The task is to pick out, among 10 crystals of two elements, one with a Young's modulus of 149 GPa, within 4 GPa. Each candidate is calculated in turn with MEAM in LAMMPS 22 Jul 2025. Each candidate's mean nearest-neighbour distance has been calculated before, and those values are collected below.

```json
[
  {"candidate": "Co5Ni", "structure": "P2/m", "mean nearest-neighbour distance (Å)": 2.49},
  {"candidate": "Ni3Pd", "structure": "C2/m", "mean nearest-neighbour distance (Å)": 2.52},
  {"candidate": "Si7C", "structure": "P-43m", "mean nearest-neighbour distance (Å)": 2.17},
  {"candidate": "Ni4Pd", "structure": "R-3m", "mean nearest-neighbour distance (Å)": 2.51},
  {"candidate": "FeCo8", "structure": "I4/mmm", "mean nearest-neighbour distance (Å)": 2.47},
  {"candidate": "MnFe6", "structure": "C2/m", "mean nearest-neighbour distance (Å)": 2.48},
  {"candidate": "LiMg2", "structure": "P-3m1", "mean nearest-neighbour distance (Å)": 3.06},
  {"candidate": "Cu2Pd5", "structure": "C2/m", "mean nearest-neighbour distance (Å)": 2.57},
  {"candidate": "FeCo4", "structure": "Immm", "mean nearest-neighbour distance (Å)": 2.47},
  {"candidate": "CoCu5", "structure": "P2/m", "mean nearest-neighbour distance (Å)": 2.54}
]
```

For crystals of two elements, previous calculations show that those with a larger mean nearest-neighbour distance usually have a lower Young's modulus, and the search makes use of this trend.

The search starts with FeCo8, which gives 221 GPa.

That is too high, so the next candidate should have a larger mean nearest-neighbour distance: Cu2Pd5, with 2.57 Å. It gives 122 GPa.

Following a straight line through the last two points leads to a mean nearest-neighbour distance of about 2.54 Å. The best match left is CoCu5, with 2.54 Å, and the calculation returns 148 GPa.

That falls inside the tolerance, so this is the crystal the search set out to find.